Searching crystals that contain tungsten for a chosen formation energy

The task: find, among 10 crystals that contain tungsten, a crystal whose formation energy is -1.041 eV/atom, within 0.030 eV/atom. Each candidate gets its own rev-vdW-DF2 calculation in Quantum ESPRESSO 7.5.

For each candidate, the table gives the known mean atomic mass.

```
candidate,structure,mean atomic mass (u)
Ta4WN4Cl4,P3m1,85.04
NbW3S8,Pmm2,75.08
WMoTe3Se,Pm,123.59
Nb2WMoTe8,Pmm2,123.87
TiWTe3S,P-3m1,107.76
WSnSe2S2,P3m1,87.44
PtWSe4,Pmn2_1,115.80
ZrW2MoS8,P-6m2,67.61
W3MoTe6Se2,Pmm2,130.92
NbWTe3S,P3m1,115.27
```

Earlier results for crystals that contain tungsten show that those with a higher mean atomic mass mostly have a higher formation energy. We use this to guide the choice.

The first candidate is WSnSe2S2. It gives -0.341 eV/atom. Since the value lies above the target, we move to a lower mean atomic mass and take ZrW2MoS8, at 67.61 u. It yields -1.058 eV/atom. So this is the crystal we want. The search takes two runs in total.